Which of these 12 crystals of space group Pm has a minimum direct gap of 1.84 eV, to within 0.08 eV? We work through them one at a time with r2SCAN in GPAW 26.7.0.

Before starting, it helps to have the formation energy of each candidate at hand. These values come from earlier calculations:

| candidate | formation energy (eV/atom) |
|---|---|
| WSnO5 | −1.954 |
| Hf2SiPbO8 | −2.703 |
| Lu3InO6 | −3.243 |
| Cd5Hg3Te8 | −0.430 |
| Hg2Pb6Se5S3 | −0.554 |
| Mg6TeSe3S2 | −1.444 |
| In4AsP3 | −0.379 |
| Mg3Zn5O8 | −2.075 |
| SiGeSn4N8 | −0.036 |
| TaNbV2O10 | −2.619 |
| Si5GeSn2 | 0.144 |
| LaLuY2O6 | −3.763 |

Among crystals of space group Pm, a higher formation energy mostly goes with a smaller minimum direct gap, according to earlier results. This tells us where to look first. The first candidate is WSnO5. Its minimum direct gap comes out as 1.27 eV. Below target, so we go to Hf2SiPbO8, whose formation energy is lower at −2.703 eV/atom. Result: 2.02 eV. A straight line through the last two results puts the target at a formation energy of about −2.523 eV/atom. Of the candidates left, TaNbV2O10 comes nearest (−2.619 eV/atom), and it gives 1.61 eV. End of search, three runs in total. To reach 1.84 eV, the crystal would need a formation energy between −2.703 eV/atom and −2.619 eV/atom, as both the results and the search rule indicate. None of the remaining untried candidates lies there. The closest value we obtained was 2.02 eV, for Hf2SiPbO8.